The target for Li2S (antifluorite) is a density of 2.06 g/cm³, within 0.06 g/cm³. The setting to find is the share of S replaced by Se, and PET-OMAD-S calculations in UPET 0.3.1 are used for it. The choice is limited to 0, 25, 50, 75 and 100 %. Settings in between can't be run.

The search begins at 0 %, with a result of 1.69 g/cm³.

Too low on the first run, at the edge of the range. Only one direction is left to search. With 50 %, the result is 2.36 g/cm³.

Going by a straight line through the last two results, the target should be near 28 %. At 25 %, the nearest setting, we get 2.04 g/cm³.

That is within the tolerance, so the search stops here.